The pressure at which WMoSeS3 (P3m1) reaches the target mean nearest-neighbour distance

For WMoSeS3 (P3m1), the mean nearest-neighbour distance is to be brought to 2.4252 Å, within 0.0005 Å, by varying the pressure. Calculations with PBE+D3(BJ) in GPAW 26.7.0 supply the values. Calculations are available only at 0, 1, 2 and 3 GPa.

The first run, at 3 GPa, gives 2.4151 Å. The value so far is too low. Since pressure usually brings the atoms closer together, the next setting is 1 GPa. It gives 2.4216 Å.

A straight line through the last two runs reaches the target at about -0.1 GPa. The nearest available setting is 0 GPa, which gives 2.4251 Å. This is within the tolerance, and the search ends.

The table gives every run in order of execution.

```
pressure (GPa),mean nearest-neighbour distance (Å)
3,2.4151
1,2.4216
0,2.4251
```